Target bulk modulus: candidates among crystals of four elements

The aim is to find, among 12 crystals of four elements, one with a bulk modulus of 58.9 GPa to within 5.0 GPa. Each candidate is calculated in turn with PBE in the unnamed code.

Known values of the volume per atom, from earlier calculations, are as follows:

```
candidate,volume per atom (Å³)
ZnIn2GeO6 (P-6m2),12.5
Al2GaB3P6 (Cm),16.2
Cd2PbSe2S (P-3m1),24.6
BaCa3Cl4F4 (I4mm),19.6
Li2TaNbO6 (P4/m),11.6
LaHf2CuO6 (P4/mmm),13.8
Cd4Te2SeS (P2/m),25.4
Zn6Te3Se2S (P31m),25.9
Al2GaSb2As (P3m1),27.8
SrCaSn2O6 (Pmm2),13.8
ZrTiPb2O6 (P4/mmm),13.6
In2CuAg4Pd (Pmm2),17.7
```

Among crystals of four elements, a larger volume per atom has mostly gone with a lower bulk modulus in earlier results, and the search uses this as a guide. The first candidate is SrCaSn2O6, and its bulk modulus comes out as 125.1 GPa. Since the value is above the target, we turn to Cd2PbSe2S, with a larger volume per atom of 24.6 Å³. It returns 58.5 GPa. With this, the crystal that was looked for is found.